**Tuning the minimum direct gap of ZnS (wurtzite) by biaxial strain in the (11-20) plane**

Goal: find the biaxial strain in the (11-20) plane at which the minimum direct gap of ZnS (wurtzite) reaches 2.16 eV, within 0.01 eV. Calculated with PBEsol in Quantum ESPRESSO 7.5. We can compute at -3, -2, -1 and 0 % and at no other settings.

First run at −3 %: 2.25 eV. The first run used the setting at one end of the range. Its value was too high. Only settings on one side are left, so −1 % is next. It gives 2.20 eV. A line through the last two points hits the target near +0.6 %. Closest option is 0 %. Got 2.16 eV. Close enough to 2.16 eV. Search done after three runs.

The runs above, listed in order:

```
strain (%)  minimum direct gap (eV)
−3                             2.25
−1                             2.20
0                              2.16
```